Using VASP with mBJ, we search for the pressure that gives ZnGeO2 (Cmc2_1) a minimum direct gap of 3.26 eV, accepting any result within 0.01 eV of this value. Before these calculations, the crystal structures had been relaxed with rev-vdW-DF2. The setup permits computations at 0, 1.5, 3 and 4.5 GPa, and no further settings are included in the series.

A first calculation at 3 GPa gives a value of 3.29 eV. This value is too high, and since a single run does not show which way to go, a second run is made at 0 GPa. It gives 3.23 eV. The linear estimate from the last two runs places the target at roughly 1.5 GPa, so the next run is made at 1.5 GPa, the nearest setting available. It gives 3.26 eV. The result therefore agrees with the target of 3.26 eV within the tolerance, and no further runs are needed.

The complete sequence of runs, from the first to the last, is given in the following table.

| pressure (GPa) | minimum direct gap (eV) |
|---|---|
| 3 | 3.29 |
| 0 | 3.23 |
| 1.5 | 3.26 |